In this example we wanted to know at which biaxial strain in the (0001) plane the mean nearest-neighbour distance of Ga7Te10 (R32) reached 2.601 Å, within 0.001 Å. We answered this with PET-MAD-S 1.6 calculations in UPET. We could only run calculations at -2, -1, 0, +1 and +2 %, so we limited the search to these settings.

As a starting point we chose 0 %. The result was 2.605 Å.

At this point the value was too high. We knew that stretching a crystal usually moves its atoms apart, so we chose −1 % as the next setting, on the side that this pointed to. It gave 2.601 Å. This was within the tolerance, so the search stopped here.